At which share of In replaced by Ga does the lattice parameter c of InSe (P-6m2) come to 6.9622 Å? We accept results within 0.0200 Å. The calculations use r2SCAN+D3(BJ) in VASP 6.6.1. Only the following settings are possible for the runs: 0, 12.5, 50, 87.5 and 100 %.

We start at 12.5 %. The result is 6.9130 Å. The result is too low. One run is not enough to show the direction. So we also run at 0 %, which gives 6.9672 Å. This is within the tolerance of the target, so the search ends. Between the runs, interpolation gives about 1.2 % for exactly 6.9622 Å.